Screening of crystals of space group R3m for a specified volume per atom

We sought to identify which of 16 crystals of space group R3m has a volume per atom of 20.8 Å³, to within 0.8 Å³, by calculating the volume per atom of one candidate at a time with r2SCAN in the unnamed code. The candidates and their known mean atomic masses are listed in the table below.

| candidate | mean atomic mass (u) |
|---|---|
| Ga5As2P3 | 59.1 |
| CoNi3Pd4 | 82.6 |
| InCdSbS | 95.3 |
| ZnAl3GaCdO8 | 32.6 |
| Ga2In2Sb3N | 93.5 |
| TiMoN2 | 43.0 |
| B5As2PN2 | 26.3 |
| RbLiTaNbO6 | 46.2 |
| B4P3N | 18.8 |
| Al4GaSb5 | 78.6 |
| Nb2AlC | 56.2 |
| SnGeSiC | 57.9 |
| AlSbAsN | 59.4 |
| KNbO3 | 36.0 |
| VMoC2 | 42.7 |
| Ga3In2N5 | 50.9 |

Among crystals of space group R3m, earlier results show that a higher mean atomic mass generally goes with a larger volume per atom. This trend guided the choice of candidates.

1. The search started with InCdSbS, yielding 30.5 Å³.
2. The result lies above the target. The next candidate, AlSbAsN, has a lower mean atomic mass (59.4 u) and gave 20.5 Å³.

This crystal thus satisfies the target of 20.8 Å³ and concludes the search.